At what pressure does the lattice parameter a of NbMoN2 (P-6m2) reach 2.8844 Å, within 0.0010 Å? Calculations with PBEsol in the unnamed plane-wave code are used to answer this. Calculations are available only at 0, 2.5, 5, 7.5 and 10 GPa.

At 0 GPa, the first run yields 2.8920 Å. The value so far is too high. Since pressure usually shortens the lattice parameters, the next setting is 5 GPa, which gives 2.8771 Å.

A linear estimate from the last two runs places the target near 2.6 GPa. The closest setting that can be run is 2.5 GPa, and it gives 2.8845 Å. This meets the target of 2.8844 Å within the tolerance, and no further runs are needed.